# Which biaxial strain in the plane normal to [001] brings the pressure of PbSe (rock salt) to its target value

The question for this part of the work was at what biaxial strain in the plane normal to [001] the pressure of PbSe (rock salt) comes to −0.6 GPa, within 0.2 GPa. We answered it with r2SCAN calculations in the unnamed plane-wave code. The set of settings we were able to run comprises -3.51, -2.44, +0.74 and +1.26 % and nothing else.

The search opened with a run at −3.51 %, which gave 4.1 GPa. Since stretching a crystal lowers the pressure in it, and the value found so far was too high, the search shifted to +0.74 %, where the result was −0.7 GPa. The result matches the target of −0.6 GPa within the tolerance, and with two runs made the search was finished.